## Search among crystals that contain thallium for a given band gap

Aim: find which of 14 crystals that contain thallium has a band gap of 0.421 eV, within 0.070 eV. The band gap is calculated with PBEsol in GPAW, one candidate at a time. The candidates and their formation energy, as known from earlier calculations, are as follows.

| candidate | formation energy (eV/atom) |
|---|---|
| Li3TlTe3 (Pm-3m) | -0.488 |
| Tl2NiPbTe4 (I-42m) | -0.082 |
| Tl3Br2Cl (P-6m2) | -0.890 |
| ScInTl2F6 (Fm-3m) | -2.533 |
| TlAgSe2 (R-3m) | -0.148 |
| Tl2SnPbIBr5 (Pmmm) | -0.789 |
| VTlGeC (R3m) | 0.939 |
| AlTlCO (P6_3mc) | -0.177 |
| GaTlTeSe (Fmmm) | -0.420 |
| Ga2Tl2Bi3Sb (Pm) | 0.055 |
| CsRbTlSbCl6 (F-43m) | -1.403 |
| Tl2BrF (P4/mmm) | -1.074 |
| Tl3Cu5O4 (Cm) | -0.380 |
| TlCuSe2 (I-42d) | -0.215 |

Guide for the search: in earlier results for crystals that contain thallium, the band gap is mostly smaller where the formation energy is higher.

The search starts with GaTlTeSe. Result: 0.183 eV. This is too low. The next choice is Tl2SnPbIBr5, whose formation energy is lower, at -0.789 eV/atom. It gives 0.425 eV. This crystal meets the target. The search is complete.